Calculations with PBEsol in the unnamed plane-wave code are run on one candidate at a time to find which of 9 crystals that contain potassium has a volume per atom of 31.1 Å³, within 0.9 Å³.

Listed below is the mean atomic mass of each candidate, known beforehand.

```
candidate             mean atomic mass (u)
KSi2BO6 (P2_12_12_1)                  20.2
KEuCu5Pd5 (Cmm2)                      86.7
K4MoPbCl12 (R-3m)                     49.2
K3In3Bi2 (P-6m2)                     110.0
KTlPb2I6 (P4/mmm)                    141.9
KLaTiO4 (P4/nmm)                      41.4
KFeBr4 (P4/mmm)                       69.1
K2WO4 (C2/m)                          46.6
K2ZnPbAs2 (P-6m2)                     83.4
```

In crystals that contain potassium, as earlier results show, a larger volume per atom mostly accompanies a higher mean atomic mass. The search uses this as a guide.

1. The first candidate is KSi2BO6, with a volume per atom of 12.3 Å³.
2. Below target. Next is K2ZnPbAs2, whose mean atomic mass is higher, at 83.4 u. It returns 30.8 Å³.

Close enough to 31.1 Å³, so this crystal is the one looked for.